**Finding the share of Sb replaced by P that gives GaInSb2 (P-4m2) a chosen density**

The question was at which share of Sb replaced by P the density of GaInSb2 (P-4m2) reached 4.5 g/cm³, within 0.1 g/cm³. We answered it with PET-MAD-S 1.6 calculations in UPET 0.3.1. The answer had to come from runs at 0, 25, 50, 75 and 100 %. Those were the only settings allowed.

We started at 0 %. The result was 5.6 g/cm³. The first run had used the setting at one end of the range. Its result was too high. Only settings on one side were left. The next was 50 %. It gave 5.2 g/cm³. The result improved but did not reach the target. At 100 %, further along, we got 4.5 g/cm³. The result was close enough to the target of 4.5 g/cm³. The search ended after three runs.